# The pressure at which MgHgTe2 (I-42d) has the wanted band gap

Goal: find the pressure at which MgHgTe2 (I-42d) has a band gap of 1.098 eV (±0.010 eV). All runs used r2SCAN+SOC in the unnamed code. Runs are only available at 0, 1, 2 and 3 GPa.

Starting at 0 GPa: 1.010 eV. Since the starting run used an extreme setting and fell short, everything left lies on one side of it. 1 GPa is next and gives 1.097 eV. This is within the tolerance, and the search is done.